Which of the 15 crystals of space group Pmmm reaches a minimum direct gap of 1.904 eV, within 0.200 eV? The candidates are calculated in turn with HSE06, using VASP 6.6.1. The crystal structures had been relaxed with r2SCAN before these calculations.

The candidates and their known mean atomic mass are as follows.

| candidate | mean atomic mass (u) |
|---|---|
| Pb4Se3S | 137.22 |
| YSc2GaN4 | 38.07 |
| Ti3GeO8 | 28.69 |
| ZrTiO4 | 33.85 |
| MgZn3O4 | 35.56 |
| YSc2BN4 | 30.71 |
| Ca3MgO4 | 26.07 |
| HfTi3O8 | 37.51 |
| TiGeO4 | 30.75 |
| SiGeSn2O8 | 38.84 |
| SiGeO4 | 27.45 |
| MgCd3O4 | 53.19 |
| Y3ScIn2N6 | 52.11 |
| GeSnO4 | 42.56 |
| Hf3GeO8 | 61.34 |

In earlier results for crystals of space group Pmmm, the mean atomic mass and the minimum direct gap mostly move in opposite directions: a higher mean atomic mass goes with a smaller minimum direct gap. This is used to select the next candidate. For SiGeO4, taken first, the result is 5.220 eV. Too high. We move to a higher mean atomic mass and take Hf3GeO8, whose mean atomic mass is 61.34 u. The result is 3.298 eV. This is too high, so a crystal with a higher mean atomic mass is chosen next: Pb4Se3S, with a mean atomic mass of 137.22 u. It gives 0.800 eV. The rule guiding the search and the values computed so far both point to a mean atomic mass from 61.34 u to 137.22 u. Every candidate not yet tried lies outside this interval. The search therefore ends after three runs, with Pb4Se3S closest at 0.800 eV.